Search over biaxial strain in the (001) plane for a set volume per atom of Ta3V3B8 (Cm)

The volume per atom of Ta3V3B8 (Cm) should come to 9.442 Å³ (tolerance 0.020 Å³). The biaxial strain in the (001) plane is varied, and each setting is calculated with MACE-MPA-0 in MACE. The available settings are -3.6, -2.4, -1.2 and 0 %, and no others can be run.

Starting at 0 %, the calculation gives 9.573 Å³. Stretching a crystal usually gives it more volume. With the value too high, that points to -1.2 % as the next setting. Result: 9.435 Å³. This meets the target of 9.442 Å³. Search ends. An interpolated estimate for exactly 9.442 Å³ is about -1.14 %.